## Which pressure gives ScB2 (P6/mmm) the lattice parameter a I want

Goal: a lattice parameter a of 3.08 Å for ScB2 (P6/mmm), within 0.01 Å, by adjusting the pressure. Calculations: LDA, SIESTA 5.4.2. I have 0, 3, 6 and 12 GPa to choose from when setting up runs, and nothing in between.

First run: 0 GPa, result 3.11 Å. The result so far is too high. Since pressure usually shortens the lattice parameters, I moved to 3 GPa, which gives 3.10 Å. Right direction, not far enough yet. Next is 6 GPa, giving 3.08 Å. That is within the tolerance, so the search ends here.